At which share of Na replaced by K does the volume per atom of NaN3 (C2/m) reach 15.9 Å³, within 0.3 Å³? This section answers the question with PBEsol calculations in GPAW. Calculations are available at 0, 33.3, 66.7 and 100 % and at no other settings.

We start at 66.7 %. This gives 17.8 Å³.

We are above the target, but one run cannot tell us the direction. A second run at 33.3 % gives 15.9 Å³. That is close enough to 15.9 Å³, and no further runs are needed.